Among 13 films with (010) faces, one is sought whose ionisation energy equals 5.728 eV to within 0.100 eV. Candidates are calculated in turn with LDA, using VASP 6.6.1.

The band gap of each candidate, known from earlier calculations, is listed in the table below.

| candidate | crystal structure | film | band gap (eV) |
|---|---|---|---|
| SiSn(010) | Imm2 | 6.3 Å, H-capped | 0.315 |
| Li3Zn2SbO6(010) | C2/m | 13.4 Å | 2.504 |
| Si2Ge3Sn(010) | Imm2 | 18.0 Å, H-capped | 0.396 |
| ZrHfO4(010) | Pc | 15.0 Å | 3.509 |
| HfSiO4(010) | Cmmm | 6.5 Å | 2.008 |
| CsPbBr3(010) | Pnma | 6.7 Å | 3.246 |
| BaSnS2(010) | P2_1/c | 5.9 Å | 1.959 |
| Si2N2O(010) | Cmc2_1 | 5.5 Å | 2.598 |
| Bi3SbTe4S2(010) | Cm | 6.3 Å | 0.574 |
| Al2Ga2InAs5(010) | Imm2 | 8.1 Å | 0.892 |
| Al2Ga3P5(010) | Cm | 5.7 Å | 0.318 |
| Bi3SbTe5Se(010) | Cm | 8.6 Å | 0.298 |
| Ga3AlAs4(010) | Cm | 4.0 Å | 1.744 |

The selection is guided by a trend found earlier for films with (010) faces: those with a larger band gap tend to have a higher ionisation energy.

The first candidate is Li3Zn2SbO6(010), for which the ionisation energy comes out as 5.912 eV. A smaller band gap is called for, as the last value was too high. For HfSiO4(010), with a band gap of 2.008 eV, the calculation gives 7.643 eV. The calculation for HfSiO4(010) does not follow the rule of thumb, as the result moves away from the target. Other factors besides the band gap are evidently involved, and further candidates are considered. Being too high, this result points to a crystal with a smaller band gap. The choice falls on Bi3SbTe5Se(010) (0.298 eV), which yields 4.798 eV. A straight line through the last two results places the target at a band gap of about 0.857 eV. Of the remaining candidates, Al2Ga2InAs5(010) comes nearest (0.892 eV), and it gives 5.238 eV. On a linear estimate from the two most recent results, the target corresponds to a band gap near 1.553 eV. The closest remaining candidate is Ga3AlAs4(010), at 1.744 eV. Its result is 5.762 eV. Its value lies within the tolerance, and this crystal is accordingly the one that was sought. The search required five runs.